This workflow looks for the biaxial strain in the (001) plane that brings the mean nearest-neighbour distance of Ba2ZrTiO6 (P4/mmm) to 2.161 Å, with a tolerance of 0.003 Å. The calculations use rigid-ion Morse in LAMMPS. No run can be made at settings other than -2.4, -1.2, 0, +1.2 and +2.4 %.

The first run, at 0 %, gives 2.178 Å. So far the value is too high. It is known that stretching a crystal usually moves its atoms apart, and this points to -1.2 % as the next setting. The run there returns 2.162 Å. This value matches 2.161 Å within the tolerance, which ends the search.